## Determination of the biaxial strain in the (001) plane at which BaSrZr2O6 (Amm2) attains a specified volume per atom

The task is to find the biaxial strain in the (001) plane at which BaSrZr2O6 (Amm2) has a volume per atom of 15.146 Å³, to within 0.030 Å³. The answer is sought through MACE-MPA-0 calculations in MACE 0.3.16. Only the settings -1, 0, +1 and +2 % may be used for the runs.

The first calculation, at +1 %, yields 15.308 Å³.

Given that stretching a crystal usually gives it more volume, a value that is too high points towards -1 %. The run at that setting gives 14.947 Å³.

The straight line through the two most recent results meets the target at about +0.1 %. The nearest possible setting is 0 %, and it gives 15.126 Å³.

This falls within the tolerance of the target, so the search ends.

All runs are summarised in the table below, in chronological order.

<table>
<tr><th>strain (%)</th><th>volume per atom (Å³)</th></tr>
<tr><td>1</td><td>15.308</td></tr>
<tr><td>-1</td><td>14.947</td></tr>
<tr><td>0</td><td>15.126</td></tr>
</table>